# Finding the pressure at which HfN (rock salt) reaches a given Young's modulus

The task is to determine at which pressure the Young's modulus of HfN (rock salt) comes to 400.82 GPa within 0.90 GPa. Each run is a PET-OMAD-S calculation in UPET. Runs are available only at 0, 3, 6 and 12 GPa, and no intermediate settings may be used.

At 12 GPa, the starting point, the result is 448.47 GPa.
The first run sat at the very edge of the available settings, and its value came out too high. That leaves only one direction in which to move, so the next run uses 6 GPa. The result is 405.57 GPa.
That moved towards the target without reaching it, so the next run goes on to 3 GPa and yields 400.68 GPa.
The result lies within the tolerance, and the search for 400.82 GPa is complete after three runs.
By interpolation between the runs, the exact target of 400.82 GPa corresponds to about 3.09 GPa.

All of the runs described above appear in the following table, kept in their original order.

| pressure (GPa) | Young's modulus (GPa) |
|---|---|
| 12 | 448.47 |
| 6 | 405.57 |
| 3 | 400.68 |